### Searching crystals that contain chromium for a target minimum optical phonon frequency

We search among 11 crystals that contain chromium for one with a minimum optical phonon frequency of 97 cm⁻¹ within 5 cm⁻¹, computing one candidate at a time with rVV10 in the unnamed code. We start from the mean atomic mass, which is known for all candidates:

| candidate | structure | mean atomic mass (u) |
|---|---|---|
| CrS2 | P-3m1 | 39 |
| CrO2 | R3m | 28 |
| CrBr3 | R-3 | 73 |
| CrSBr | Pmmn | 55 |
| CrMo3Se4S4 | P3m1 | 65 |
| Cr2SiGeSe6 | R3 | 68 |
| Cr2SiGeTe6 | R3 | 97 |
| CrBr2 | C2/m | 71 |
| CrTe2 | P-3m1 | 102 |
| CrI3 | R-3 | 108 |
| CrCl3 | R-3 | 40 |

Among crystals that contain chromium, a higher mean atomic mass has mostly gone together with a lower minimum optical phonon frequency in earlier results, and the search makes use of this.

Candidate one is Cr2SiGeTe6, which yields 73 cm⁻¹.

Since the result is too low, we go to a lower mean atomic mass: CrBr3, at 73 u, gives 70 cm⁻¹.

The result for CrBr3 moves away from the target, against the rule of thumb. The mean atomic mass is not all that counts. We continue the search. Since the result is too low, we go to a lower mean atomic mass: Cr2SiGeSe6, at 68 u, gives 98 cm⁻¹.

This crystal matches the target of 97 cm⁻¹, and the search stops after three runs.